Target: a lattice parameter a of 5.09 Å for ZnGeO3 (R3c), within 0.01 Å. The share of Ge replaced by Si is varied. Runs use MACE-MPA-0 in MACE. Runs are available only at 0, 25, 75 and 100 %.

The search starts at 100 %. The result is 4.91 Å. The first run used the setting at the end of the range, and its value was too low. Only settings on one side remain. The next run uses 75 % and gives 4.96 Å. A straight line through the two latest runs meets the target at about 10 %. At 0 %, the nearest setting, the run gives 5.09 Å. That is close enough to 5.09 Å. Search done after three runs.